Calculations with PET-OMAD-S in UPET are used to determine the share of Se replaced by Te at which ZnSe (zinc blende) has a longitudinal speed of sound of 4.16 km/s, within 0.03 km/s. Because the runs were restricted to 0, 25, 50, 75 and 100 %, intermediate settings are not considered here.

At 75 %, the initial calculation yields 3.84 km/s.

Because the value falls short of the target and one run gives no direction, the next calculation is made at 25 %, with the result 4.15 km/s. In total two runs were needed, as this result falls within the tolerance.